At which biaxial strain in the (001) plane does the strain normal to the plane of V3B2 (P4/mbm) reach -1.5 %, within 0.2 %? Calculations with SevenNet-l3i5 in SevenNet answer this. The search is limited to the settings -1.6, -0.8, +0.8 and +1.6 %, since runs are possible there and nowhere else.

A first run at +0.8 % gives -0.8 %.

The current result is too high, and a crystal that is stretched in a plane usually gets thinner across it. The search therefore continues with +1.6 %, which gives -1.5 %.

That meets the target within the tolerance, so the search finishes with two runs.